**Adjusting the pressure to set the maximum zone-centre phonon frequency without LO shift of GaInS2 (P-6m2)**

The question here is which pressure brings the maximum zone-centre phonon frequency without LO shift of GaInS2 (P-6m2) to 337 cm⁻¹ within 1 cm⁻¹, and we address it with PBE+D3(BJ) in the unnamed plane-wave code. Only the settings 0, 0.5, 1, 1.5 and 2 GPa were available for the calculations, and any answer must be drawn from them.

The first run, at 0 GPa, gives 331 cm⁻¹. With the first run at a limit of the range and its value too low, the search could move in one direction only. It turned next to 1 GPa, and the result was 337 cm⁻¹. That is close enough to the target of 337 cm⁻¹, and the search is complete after two runs.